Search over pressure for the density of ZnCd2Te3 (I-4m2)

For ZnCd2Te3 (I-4m2), the pressure giving a density of 5.997 g/cm³, within 0.020 g/cm³, was sought. The runs used PBEsol in GPAW 26.7.0. Runs were available for 0, 1, 2, 3 and 4 GPa, and only for these.

A first run was made at 3 GPa. It gave 6.218 g/cm³.

1 GPa was run next and gave 5.991 g/cm³. It lay on the side indicated by physics, since pressure raises the density and the value so far had been too high. Since this met the target within the tolerance, the search was complete after two runs.